For InSe (P6_3/mmc), we look for the biaxial strain in the (0001) plane at which the minimum direct gap comes to 0.865 eV, allowing a deviation of 0.040 eV. Each run uses PBE+D3(BJ) in VASP. Calculations are available only at the following settings: -4.5, -3, -1.5 and 0 %.

The first run, at 0 %, gives 0.357 eV. Since the opening run sat at an end of the available settings and fell short of the target, the search can move in one direction only. The next candidate is -3 %, which yields 0.881 eV. So -3 % is the answer, giving 0.881 eV.